**Searching crystals of two elements for a target density**

Here 11 crystals of two elements are searched for a density of 2.3 g/cm³, within 0.3 g/cm³, with one candidate at a time calculated by RPBE in GPAW 26.7.0. Already known for each candidate is the mean atomic mass, given in the following table.

```
candidate    structure  mean atomic mass (u)
SiO2            P6_422                    20
CuO          NiAs type                    40
YHg          CsCl type                   145
CdS        zinc blende                    72
ScAs         rock salt                    60
AlCl         rock salt                    31
CuO          CsCl type                    40
TiSi2             Fddd                    35
PdTe2        CdI2 type                   121
ZrO2          fluorite                    41
LiHg         CsCl type                   104
```

Among crystals of two elements, a higher mean atomic mass has mostly gone with a higher density in earlier results, and this guides the search. First comes LiHg, with a density of 8.6 g/cm³. That is too high, so a crystal with a lower mean atomic mass comes next: SiO2, whose mean atomic mass is 20 u. It gives 2.3 g/cm³. The crystal thus meets the target within the tolerance, and the search ended.